We search for the biaxial strain in the (001) plane that sets the minimum direct gap of ZnTe (zinc blende) to 2.23 eV within 0.02 eV. Each run uses HSE06@PBE in GPAW. All structures had been relaxed with PBEsol before these calculations. Calculations are available only at 0, +1, +2 and +3 %.

At +3 %, the first calculation yields 1.93 eV. The first run used a setting at one end of the range and gave a value that is too low. Only settings on one side remain. The next run therefore uses +1 %, which gives 2.13 eV.

A linear estimate places the target near 0.0 %. The closest available setting is 0 %. The run gives 2.23 eV. This is within the tolerance, so no further run is needed.

A complete list of runs, in order of execution, follows.

| strain (%) | minimum direct gap (eV) |
|---|---|
| 3 | 1.93 |
| 1 | 2.13 |
| 0 | 2.23 |